We now ask at which biaxial strain in the (001) plane the density of TaSiSnC (Pmm2) reaches 8.643 g/cm³, to within 0.020 g/cm³, and we answer this with calculations using PBEsol in GPAW. The only settings at which we can run the calculation are -2.4, -1.6, -0.8 and 0 %.

Our first run is made at 0 % and returns 8.539 g/cm³. To correct a value that is too low, we use the fact that stretching a crystal usually lowers its density. It points to -1.6 % as the next setting, for which we find 8.748 g/cm³.

The straight line through the two most recent runs crosses the target at about -0.80 %. Taking the closest available setting, -0.8 %, we find 8.640 g/cm³. Since this is within the tolerance of the target, the search ends at this point.